I search for the pressure at which the lattice parameter a of LuAlO3 (C2/m) comes to 11.18 Å, accepting a deviation of 0.01 Å. Each run is a PBE calculation in VASP 6.6.1. For the calculations, I am limited to 0, 2, 4 and 6 GPa.

My first calculation is at 0 GPa, and the result is 11.32 Å. With the value too high, I use the fact that pressure usually shortens the lattice parameters and pick 2 GPa next. This gives 11.27 Å.

The straight line through the last two runs crosses the target at about 5.6 GPa. I therefore calculate at 6 GPa, the nearest setting, which yields 11.18 Å. This satisfies the tolerance, so no further run is needed.